**Choosing a crystal with a set effective hole mass from a group of crystals of three elements**

Among 10 crystals of three elements, the aim was to find one with an effective hole mass of 0.436 mₑ, within 0.030 mₑ. Each candidate was calculated separately with r2SCAN in VASP. The crystal structures used here had been relaxed beforehand with PBEsol. The following table gives the band gap of the candidates, which had been calculated earlier.

| candidate | structure | band gap (eV) |
|---|---|---|
| MgSc2O4 | R3m | 3.39 |
| Hf3GeO8 | P2/m | 3.08 |
| ZnIn2Se4 | Ama2 | 1.23 |
| In6AsP5 | C222 | 0.95 |
| NaCrSe2 | R-3m | 1.08 |
| Y2InN3 | I4/mmm | 1.20 |
| CaInAs | P3m1 | 0.37 |
| CaSc2Ge2 | P4mm | 0.37 |
| MgZnSe2 | Cm | 2.47 |
| Rb3Sb2Cl9 | P321 | 2.53 |

Earlier results for crystals of three elements showed that those with a larger band gap mostly had a larger effective hole mass, and this was used to guide the choice of candidates. The first calculation was for In6AsP5, and the result was 0.152 mₑ. Because the result was too low, the search turned to a larger band gap. ZnIn2Se4, with a band gap of 1.23 eV, gave 0.332 mₑ. The value was too low. The next candidate therefore had a larger band gap: MgZnSe2, with 2.47 eV, which gave 0.442 mₑ. Since this was close enough to 0.436 mₑ, this crystal was the one looked for and the search ended after three runs.